## K3LiO2 (Pn-3m): choice of pressure for a target density

Question: which pressure brings the density of K3LiO2 (Pn-3m) to 2.65 g/cm³, within 0.03 g/cm³? Method: PBEsol in CP2K 2026.2. The settings that can be computed are 0, 4, 8, 12 and 16 GPa.

First run: 2.81 g/cm³ at 12 GPa. A value that is too high calls for a change of setting. It is known that pressure raises the density. This points to 4 GPa. With 4 GPa, the value is 2.49 g/cm³. The next setting comes from a straight line through the last two runs, which gives about 8.0 GPa. The nearest available choice is 8 GPa. The run there gives 2.66 g/cm³. This is within the tolerance of the target. The search ends.